# Tuning the volume per atom of In8Te3Se3S2 (P3m1) by varying the strain along [1-100] under uniaxial stress

Goal: the strain along [1-100] under uniaxial stress at which In8Te3Se3S2 (P3m1) has a volume per atom of 30.79 Å³, within 0.04 Å³. Calculations with PBE+D3(BJ) in VASP. Only -2.4, -1.2, 0, +1.2 and +2.4 % are available as settings.

At +1.2 % the result is 31.00 Å³. Because stretching a crystal usually gives it more volume and the current value is too high, 0 % is tried next. It gives 30.82 Å³. The target of 30.79 Å³ is met within tolerance, so the search stops here.